Question: which of 13 films that contain bismuth reaches a surface energy of 0.60 J/m², to within 0.02 J/m²? Candidates are run one after another with SevenNet-l3i5 in SevenNet 0.13.0.

The table below lists the mean nearest-neighbour distance of each candidate, as found in earlier calculations.

```
candidate        crystal structure    film  mean nearest-neighbour distance (Å)
Sc2BiN3(010)                  Immm   7.2 Å                               2.2592
NiBi(11-20)              NiAs type   4.1 Å                               2.6435
Mn2BiSb(11-20)               P-6m2   4.2 Å                               2.6630
AgSnBi(11-20)                 R-3m   4.5 Å                               2.8641
GaBiTeO6(11-20)               P312   7.8 Å                               1.9520
K2BiSbTe4(010)                C2/m   6.7 Å                               3.1612
NaBiTe2(11-20)                R-3m   6.8 Å                               3.0992
InBi(100)                   P4/nmm   9.9 Å                               3.1624
Na3Bi(0001)               P6_3/mmc  19.3 Å                               3.1838
Li5Bi(10-10)                   R32   7.6 Å                               2.8367
Bi2SeO2(101)                I4/mmm   3.7 Å                               2.3186
Ni3Bi4(001)                   C2/m  16.6 Å                               2.6690
NaBi(101)                   P4/mmm  11.3 Å                               3.2623
```

The choice is guided by earlier results for films that contain bismuth, where the surface energy is mostly lower when the mean nearest-neighbour distance is larger.

First up is AgSnBi(11-20). Its surface energy comes out at 0.28 J/m². Since that is too low, we pick Sc2BiN3(010), whose mean nearest-neighbour distance is smaller at 2.2592 Å. Its result is 0.55 J/m². The result is below the target, so the next candidate should have a smaller mean nearest-neighbour distance. GaBiTeO6(11-20), with 1.9520 Å, comes out at 0.96 J/m². After three runs, the search ends without a match. Going by the results so far and the rule behind the search, the crystal we want should have a mean nearest-neighbour distance between 1.9520 Å and 2.2592 Å, but none of the untried candidates falls in that range. The nearest result was Sc2BiN3(010)'s, at 0.55 J/m².